**Target density among crystals of three elements**

The aim is to find a crystal among 10 crystals of three elements whose density is 2.536 g/cm³, accurate to 0.300 g/cm³. Candidates are run one at a time with PET-MAD-S 1.6 in UPET.

The following table lists the candidates together with their mean atomic mass, known beforehand.

```
candidate         structure  mean atomic mass (u)
AgSbS2                 Pnma                    73
Zr3HfO8                C222                    48
LaIrPb3                I4mm                   191
ZnTlF3     cubic perovskite                    65
GeSeS                    C2                    61
Si2Sn3C3                 Pm                    56
MgBe7C4               P-43m                    11
ZrHf2C3                Immm                    81
BaCa2F6               P-3m1                    37
In2BSb3                Imm2                   101
```

For crystals of three elements, previous results suggest that the density is usually higher when the mean atomic mass is higher. This steers the search. A first calculation, for LaIrPb3, yields a density of 11.340 g/cm³. The result is too high. Choosing a lower mean atomic mass, we take Zr3HfO8, whose mean atomic mass is 48 u, and get 5.614 g/cm³. Too high, then, so we look for a lower mean atomic mass and pick MgBe7C4 (11 u). The result is 2.482 g/cm³. The result meets the target of 2.536 g/cm³, so this is the crystal we wanted.